Finding one of the crystals with the rock-salt structure with the wanted volume per atom

We have been working through 12 crystals with the rock-salt structure to find one with a volume per atom of 30.19 Å³, within 0.70 Å³, by calculating the volume per atom of each candidate in turn with r2SCAN in VASP 6.6.1. For each candidate we already had the mean atomic mass, as shown in the following table.

\begin{tabular}{lr}
\hline
candidate & mean atomic mass (u) \\
\hline
ZnO & 40.69 \\
TlBr & 142.14 \\
NaF & 20.99 \\
ErSb & 144.51 \\
AgCl & 71.66 \\
LuS & 103.52 \\
NiBi & 133.84 \\
NaBr & 51.45 \\
HoS & 98.50 \\
TbTe & 143.26 \\
GdS & 94.66 \\
FeSe & 67.41 \\
\hline
\end{tabular}

Within crystals with the rock-salt structure, earlier results show the mean atomic mass and the volume per atom rising together for the most part, with a higher mean atomic mass mostly meaning a larger volume per atom, and this informed the order of the search.

The search opened with LuS, which gave 19.40 Å³. Since the value lay below the target, the next candidate was ErSb, which has a higher mean atomic mass of 144.51 u, and its calculation returned 29.83 Å³. That matches the target of 30.19 Å³, and the search was complete.